### Search for a specific bulk modulus among crystals that contain tantalum

The question is which of 12 crystals that contain tantalum has a bulk modulus of 238.82 GPa, within 6.00 GPa. The bulk modulus was calculated for one candidate at a time, with PET-OMat-S in UPET.

The volume per atom of each candidate is known from earlier calculations and is listed below.

| candidate | structure | volume per atom (Å³) |
|---|---|---|
| Ta2CrMoP4 | Pm | 15.02 |
| Ta7Cu6 | R-3m | 15.16 |
| Ti2TaCrC2 | P6_3/mmc | 12.45 |
| Ta8Cr | I4/mmm | 17.58 |
| TiTaN2 | P-3m1 | 10.48 |
| TaNbRu6 | P4/mmm | 14.81 |
| TiTaN | Cmmm | 13.00 |
| Ta3V8W | R3m | 14.93 |
| Ta2WC3 | I4/mmm | 10.98 |
| TaW2MoP4 | Amm2 | 14.91 |
| Ta2NiO6 | P-1 | 12.92 |
| TaCrN2 | P4/mmm | 9.94 |

For crystals that contain tantalum, previous results indicate that the volume per atom and the bulk modulus tend to move in opposite directions: where the volume per atom is larger, the bulk modulus is mostly lower. This informs the order of candidates. Starting with Ta2NiO6, the result is 82.29 GPa. The value is too low. Moving to a smaller volume per atom, the next candidate was TaCrN2, with 9.94 Å³, and it gave 268.71 GPa. Draw a straight line through the last two points. It reaches the target at a volume per atom of roughly 10.42 Å³. TiTaN2, at 10.48 Å³, is the closest match left. It gives 279.45 GPa. The result for TiTaN2 moved away from the target, against the rule of thumb, so the volume per atom is evidently not all that counts. Since the result is above the target, I chose a crystal with a larger volume per atom, namely Ti2TaCrC2 (12.45 Å³), which gave 234.17 GPa. This crystal is therefore the one that was sought.